# The strain along [010] under uniaxial stress at which TiTa2Si6 (C222) reaches a target density

At which strain along [010] under uniaxial stress does the density of TiTa2Si6 (C222) come to 7.619 g/cm³, within 0.010 g/cm³? We determine this with r2SCAN in VASP. Calculations are possible at -3, -2, -1 and 0 % and at no intermediate or further settings.

Our first run uses 0 % and returns 7.474 g/cm³. The current result is too low. It is known that stretching a crystal usually lowers its density. The search accordingly steps to -1 %, where the value becomes 7.528 g/cm³. The last two runs, joined by a straight line, point to about -2.7 %. At -3 %, the nearest available setting, the result is 7.640 g/cm³. The target falls between the results for -3 % and -1 %. We calculate at -2 %, which lies in that interval, and obtain 7.584 g/cm³. No available setting meets the target. The neighbours -3 % and -2 % bracket 7.619 g/cm³, yet both miss it by more than the tolerance. -3 % comes closest, at 7.640 g/cm³, and linear interpolation places the target near -2.6 %.